Goal: find the biaxial strain in the (0001) plane at which WSnSeS3 (P3m1) has a mean nearest-neighbour distance of 2.5240 Å, give or take 0.0020 Å. Method: PBE+D3(BJ) in GPAW. Calculations were possible at -1, 0, +1 and +2 %, and at no other settings.

Starting point −1 %, result 2.5133 Å.

The value so far is too low. Since stretching a crystal usually moves its atoms apart, the next run goes to 0 %, which gives 2.5229 Å.

This one is inside the tolerance, and the search ends with two runs.